The question is at which strain along [110] under uniaxial stress the volume per atom of KCuH3 (I4/mcm) reaches 11.116 Å³, within 0.008 Å³. Calculations with PET-OMat-S+D3(BJ) in UPET 0.3.1 answer it. Calculations can be performed at -2.4, -1.2, 0, +1.2 and +2.4 % and at no other setting.

The first setting is 0 %. It yields 11.068 Å³. The current value is too low. It is known that stretching a crystal usually gives it more volume. The next setting is chosen on that basis. The run uses +2.4 %. It gives 11.157 Å³.

Drawing a straight line through the last two runs puts the target at about +1.3 %. The run is made at +1.2 %, as close as possible. It gives 11.116 Å³. This lies within the tolerance. The search ends after three runs.

The table that follows records each run of the procedure above in its order of execution.

```
strain (%)  volume per atom (Å³)
0                         11.068
2.4                       11.157
1.2                       11.116
```